## Pressure as a control on the band gap of AlB7N8 (Pmm2)

The aim is to find the pressure at which AlB7N8 (Pmm2) attains a band gap of 3.278 eV, to within 0.020 eV. Calculations with HSE06@PBE in GPAW 26.7.0 provide the answer. The crystal structures rest on a relaxation with PBE+D3(BJ), carried out before the present calculations. Only the settings 0, 1, 2 and 3 GPa enter the calculations, so the answer must come from among them.

The first run, at 2 GPa, gives 3.399 eV. This is too high, and a single run does not show which way to go, so a second run follows at 0 GPa. It gives 3.717 eV.

Drawing a straight line through the two latest results puts the target near 2.8 GPa. At 3 GPa, the closest setting on offer, the result is 3.277 eV. This is within the tolerance of the target value, so the search ends.

The following table collects each run in turn, from first to last.

```
pressure (GPa)  band gap (eV)
2                       3.399
0                       3.717
3                       3.277
```